Candidates: 16 crystals that contain zinc. Target electronic permittivity 4.33 ± 0.20. One calculation per candidate, PBE+D3(BJ), VASP. Known values of minimum direct gap from previous calculations, per candidate:

```
candidate,structure,minimum direct gap (eV)
ZnSnS2,Cm,1.376
ZnCdCl4,C2/m,3.837
ZnSe,P4/nmm,1.536
RbZnF3,cubic perovskite,4.986
ZnCd2SnO4,Amm2,1.540
MgZnH4O4,C2/m,3.364
ZnCdCl4,P2/m,3.696
ZnCl2,Pna2_1,3.989
ZnSnBr6,R3,1.957
ZnSn5O6,Pmm2,1.442
ZnSn3O4,Amm2,1.929
ZnHgI4,P-4m2,1.542
CaZnCl4,P2/m,3.801
ZnCl2,I-42d,3.986
MgZnH4O4,P2/m,3.213
ZnCdI2Br2,Pmm2,2.049
```

Guide for the search: in earlier results for crystals that contain zinc, electronic permittivity mostly falls as minimum direct gap rises, a larger minimum direct gap going with a lower electronic permittivity.

ZnSnS2 first. Result 10.46.

Above target, so larger minimum direct gap next: ZnCl2 (Pna2_1), minimum direct gap 3.989 eV, gives 3.10.

Linear estimate: minimum direct gap about 3.552 eV. Closest remaining candidate ZnCdCl4 (P2/m) (3.696 eV): 3.51.

From the last two results, linearly, target at minimum direct gap ≈ 3.110 eV. MgZnH4O4 (P2/m) comes closest with 3.213 eV and gives 2.99.

MgZnH4O4 (P2/m) moved the result away from the target, against the rule of thumb. Minimum direct gap does not decide alone. Search continues. To bring the result up, ZnSnBr6 is calculated next, with a smaller minimum direct gap of 1.957 eV. It gives 4.46.

This is the crystal sought. Search closed.